## Crystals that contain tungsten screened by density of states near the Fermi level

We search 11 crystals that contain tungsten for a crystal whose density of states near the Fermi level is 0.36 states/eV per atom to within 0.02 states/eV per atom. Each candidate is calculated separately with RPBE, using VASP. Before these calculations, all structures were relaxed with a different method, PBEsol.

We already have the mean atomic mass for each crystal, as follows.

```
candidate  structure  mean atomic mass (u)
WMo2            C2/m                 125.2
Ta2ReW3         Cmm2                 183.3
WMoSe6          Amm2                  94.2
TaAl6W         P-6m2                  65.8
NbWO4           Cmmm                  56.8
Ta2WC3          Immm                  97.0
HfFe2W        P4/mmm                 118.5
Ta2NbW3         Cmm2                 167.7
WMoN2           Pmm2                  77.0
TiWC2          P-6m2                  63.9
TaW             R-3m                 182.4
```

We can use a trend from earlier results for crystals that contain tungsten: those with a higher mean atomic mass mostly show a higher density of states near the Fermi level.

First, Ta2ReW3 is calculated, with a result of 0.52 states/eV per atom. Since the result is above the target, the next candidate should have a lower mean atomic mass. We choose Ta2NbW3 (167.7 u), which gives 0.74 states/eV per atom. The result for Ta2NbW3 moved away from the target, against the rule of thumb, so the mean atomic mass is not the only factor. We continue the search. Because the last result is too high, the next choice is WMoN2, a crystal with a lower mean atomic mass (77.0 u). It gives 0.52 states/eV per atom. The result lies above the target, so we pick TiWC2, whose mean atomic mass of 63.9 u is lower. Its result is 0.37 states/eV per atom. With this result inside the tolerance, the search stops here, after four runs.